Pressure and the effective electron mass of SiPbS4 (I-4)

The aim is to find the pressure at which the effective electron mass of SiPbS4 (I-4) reaches 0.496 mₑ, within 0.020 mₑ. Calculations with GLLB-SC in GPAW are used to answer this. The calculations start from structures previously relaxed with PBEsol. Calculations are available only at 0, 1.5, 3 and 6 GPa, so the question can be answered only for these settings.

The search begins at 0 GPa, where the result is 0.696 mₑ.
Because the opening run at the extreme end of the range already produced a value above the target, the search could move in one direction only. At 3 GPa the result was 0.402 mₑ.
A linear estimate based on the last two results gives about 2.0 GPa. At 1.5 GPa, the nearest available setting, the value is 0.485 mₑ.
The result is close enough to the target value of 0.496 mₑ, so the search ends after three runs.